### Search among tin-doped crystals for a given substitution energy

This search covers 10 tin-doped crystals, and the aim is a substitution energy of 1.5 eV within 0.2 eV. Candidates are calculated one by one with PBEsol in VASP.

Listed below is the change in volume per atom of every candidate, as obtained in earlier calculations.

<table>
<tr><th>candidate</th><th>crystal structure</th><th>defect</th><th>change in volume (%)</th></tr>
<tr><td>LiTi2InO6</td><td>R3</td><td>Sn-doped, cell of 40 atoms</td><td>0.20</td></tr>
<tr><td>Al2SbAs</td><td>R3m</td><td>Sn-doped, cell of 28 atoms</td><td>−0.14</td></tr>
<tr><td>YAl3</td><td>P6_3/mmc</td><td>Sn-doped, cell of 24 atoms</td><td>1.42</td></tr>
<tr><td>C</td><td>Ia-3</td><td>Sn-doped, cell of 32 atoms</td><td>9.42</td></tr>
<tr><td>Nb6BiSb</td><td>Pm-3</td><td>Sn-doped, cell of 32 atoms</td><td>0.17</td></tr>
<tr><td>GaAlAs2</td><td>P3m1</td><td>Sn-doped, cell of 32 atoms</td><td>2.05</td></tr>
<tr><td>AlGa2AsP2</td><td>P3m1</td><td>Sn-doped, cell of 24 atoms</td><td>2.07</td></tr>
<tr><td>AlGa2P3</td><td>P3m1</td><td>Sn-doped, cell of 24 atoms</td><td>2.01</td></tr>
<tr><td>SrLiTiH6</td><td>F-43m</td><td>Sn-doped, cell of 36 atoms</td><td>0.02</td></tr>
<tr><td>Al3GaB2N6</td><td>Cm</td><td>Sn-doped, cell of 36 atoms</td><td>3.09</td></tr>
</table>

Guiding the choice is a trend seen in earlier results for tin-doped crystals, where a larger change in volume per atom mostly goes with a higher substitution energy.

Starting with Sn-doped Nb6BiSb, the calculation gives 0.4 eV.

Since the result is below the target, the next candidate has a larger change in volume per atom. The choice is Sn-doped YAl3 (1.42 %), which gives 0.0 eV.

The result for Sn-doped YAl3 moved away from the target, against the rule of thumb, so the change in volume per atom is not all that counts. The search continues. With the result too low, Sn-doped Al3GaB2N6 is chosen for its larger change in volume per atom of 3.09 %. It yields 6.0 eV.

Drawing a straight line through the two latest results gives a change in volume per atom of about 1.84 %. Among the remaining crystals, Sn-doped AlGa2P3 (2.01 %) is nearest, with a result of 1.7 eV.

With 1.7 eV, Sn-doped AlGa2P3 meets the target of 1.5 eV, after four runs.